For 10 crystals that contain copper, the question is which one has a Fermi velocity of 8.612 ×10⁵ m/s, give or take 0.300 ×10⁵ m/s. The Fermi velocity of each candidate is calculated in turn with r2SCAN+D3(BJ) in VASP.

Earlier calculations give the mean nearest-neighbour distance for every candidate, as listed here.

| candidate | mean nearest-neighbour distance (Å) |
|---|---|
| CuS (wurtzite) | 2.22 |
| CuSe (rock salt) | 2.53 |
| CuS (rock salt) | 2.41 |
| CuO2 (R-3m) | 1.92 |
| CuN2 (fluorite) | 2.05 |
| CuS2 (R-3m) | 2.32 |
| CuSe (Pmmn) | 2.40 |
| CuTe (rock salt) | 2.71 |
| CuS (Pmmn) | 2.25 |
| CuF (I4/mmm) | 2.15 |

Guided by earlier results for crystals that contain copper, the search assumes that a larger mean nearest-neighbour distance mostly means a higher Fermi velocity. First in line is CuS2, with a Fermi velocity of 5.451 ×10⁵ m/s. With the result too low, CuSe (rock salt) follows, having a larger mean nearest-neighbour distance of 2.53 Å. It gives 8.521 ×10⁵ m/s. That makes it the crystal sought, and the search stops after two runs.